Among 9 crystals that contain hydrogen, a crystal is sought whose volume per atom equals 17.32 Å³, within 0.20 Å³. Each candidate is calculated in turn with r2SCAN+rVV10 in the unnamed plane-wave code. Each candidate's mean atomic mass, known beforehand, is given in the following table.

| candidate | mean atomic mass (u) |
|---|---|
| HC2 (P2_1/c) | 8.3 |
| LaHO (Fddd) | 52.0 |
| H4SeC7 (Pbca) | 13.9 |
| TeH5C5N3 (P-1) | 16.8 |
| MgH2O2 (P-3m1) | 11.7 |
| H4C9N2O (C2/m) | 9.8 |
| ScHO (Fddd) | 20.7 |
| NiH2O2 (P-3m1) | 18.5 |
| YHO (Fddd) | 35.3 |

Earlier results for crystals that contain hydrogen show that those with a higher mean atomic mass mostly have a larger volume per atom, and this guides the choice. Calculation begins with TeH5C5N3, which gives 11.97 Å³. Too low a result leads to YHO, a candidate with a higher mean atomic mass (35.3 u). The calculation gives 13.97 Å³. Since the result falls short of the target, the next candidate is LaHO, with a higher mean atomic mass of 52.0 u. Its result is 17.31 Å³. In total three runs were needed to find the crystal that was looked for.